The target is a volume per atom of 10.87 Å³ for HfNb7C2N6 (Pmm2), with an accepted deviation of 0.02 Å³. The required pressure is found from a series of PBE calculations in VASP 6.6.1. Runs are restricted to the settings 0, 5, 10 and 15 GPa.

The search is started at 15 GPa, where 10.55 Å³ is found. So far the result is too low. It is known that pressure lowers the volume per atom. The search is therefore moved to 5 GPa, and 10.86 Å³ is obtained. This is within the tolerance around the target of 10.87 Å³, and the search is ended after two runs.